For HfO2 (fluorite), the pressure is varied until the minimum direct gap comes within 0.01 eV of 4.12 eV, with each setting calculated in PySCF 2.15.1 at the PBE level. No setting other than 0, 4, 8 and 12 GPa can be used in a run.

A first calculation at 0 GPa yields 4.03 eV. Because the first run was placed at the end of the available range and its value was too low, the search is restricted to the settings on one side. The next run uses 4 GPa, and 4.09 eV is obtained. Since the last change brought the value closer but not yet to the target, a run at 8 GPa, beyond the previous setting, is carried out and yields 4.14 eV. The search ends without a match. Between 4 GPa and 8 GPa, which are neighbours among the available settings, the target of 4.12 eV is crossed, yet both results fall outside the tolerance. 8 GPa comes closest, giving 4.14 eV. Linear interpolation places the target at about 6.4 GPa.

A complete record of the runs is given in the following table, ordered as they were performed.

| pressure (GPa) | minimum direct gap (eV) |
|---|---|
| 0 | 4.03 |
| 4 | 4.09 |
| 8 | 4.14 |